This entry looks for a density of 7.75 g/cm³, to within 0.20 g/cm³, among 12 crystals of space group P-1 that contain selenium, calculating one candidate at a time with PBEsol in GPAW 26.7.0. For guidance, the table gives the known mean atomic mass of every candidate.

```
candidate   mean atomic mass (u)
WSe3                       105.2
PdPtSe2S2                   87.3
K2SnSe3                     72.3
TiSnSe4O12                  37.5
Na2SnSe3                    66.9
Tl2SnSe3                   127.4
Pb8Te6SeS                  158.4
Pd3PtSe4S4                  79.9
Tl2SiSe3                   112.3
Na3Y3Se2S4                  51.8
PdPt3Se4S4                  94.6
RhSb2Se8                    88.9
```

Within crystals of space group P-1 that contain selenium, earlier results mostly pair a higher mean atomic mass with a higher density. The selection follows this.

PdPt3Se4S4 is calculated first and gives 7.45 g/cm³. Below target, so the next pick is WSe3, whose mean atomic mass, 105.2 u, is higher. Result: 7.76 g/cm³. Close enough to 7.75 g/cm³. This crystal is the one, found after two runs.